Here 11 crystals of space group Fm-3m are screened for a minimum direct gap of 3.563 eV, within 0.100 eV. The minimum direct gap of each candidate is computed separately with HSE06@PBE in GPAW 26.7.0. The geometries used here come from an earlier relaxation with r2SCAN. The table below gives the known mean atomic mass for every candidate.

```
candidate,mean atomic mass (u)
Na2TaNbO6,41.6
K3SbBr6,71.8
Rb2TeBr6,86.4
Cs2LiBiCl6,69.4
Rb2AgSbBr6,88.0
Tl2SnF6,71.3
Rb2TeI6,117.8
Tl2SeBr6,107.5
Cs2NaYF6,49.2
Cs2GeCl6,61.2
Rb3Sb,94.5
```

The choice of candidates rests on earlier results for crystals of space group Fm-3m. In these, the minimum direct gap is mostly smaller where the mean atomic mass is higher.

1. The first candidate, Rb3Sb, gives 1.227 eV.
2. Being below the target, this calls for a candidate with a lower mean atomic mass. Cs2LiBiCl6, at 69.4 u, gives 4.892 eV.
3. Line through the last two results: mean atomic mass ≈ 78.5 u. Nearest candidate left is K3SbBr6 at 71.8 u. It gives 3.617 eV.

The result meets the target of 3.563 eV within the tolerance. This crystal is the one sought, and the search ends after three runs.